Our goal is a maximum zone-centre vibration frequency of 94 cm⁻¹ for KBr (rock salt), within 3 cm⁻¹, and the setting we can change is the share of K replaced by Cs. We find it by running PBEsol calculations in VASP. We cannot choose any setting we like here. The only ones we can run are 0, 25, 50, 75 and 100 %.

Our first calculation is at 100 %, and the result is 76 cm⁻¹. A value that is too low at an extreme setting narrows the search a good deal: only the settings on one side are left. Following this, we move on to 50 %. The calculation gives 102 cm⁻¹. A straight line through the last two runs reaches the target at about 65 %. The nearest setting available is 75 %, and it gives 87 cm⁻¹. Here no available setting gives the target. The neighbouring settings 50 % and 75 % give results on either side of 94 cm⁻¹, yet both fall outside the tolerance. The nearest result comes from 75 %, which gives 87 cm⁻¹. If we draw a straight line between the two results, it meets the target at about 63 %.

To keep track of the steps, all runs are collected here in the order they were carried out.

<table>
<tr><th>share replaced (%)</th><th>max. vibration at Γ (cm⁻¹)</th></tr>
<tr><td>100</td><td>76</td></tr>
<tr><td>50</td><td>102</td></tr>
<tr><td>75</td><td>87</td></tr>
</table>